We want to find the pressure at which the lattice parameter a of TiNbPb2O6 (P4/mmm) comes to 5.5887 Å, to within 0.0090 Å, using PBE calculations in Quantum ESPRESSO 7.5. The calculations can be done at 0, 5, 10, 15 and 20 GPa and at no other settings.

Our first calculation was done at 0 GPa. It gives 5.6883 Å. Our current value was too high. Physics helps here: pressure usually shortens the lattice parameters. That fixes the side of the next setting, 10 GPa, and the run there gave 5.5903 Å. This result is inside the tolerance, so the search is complete.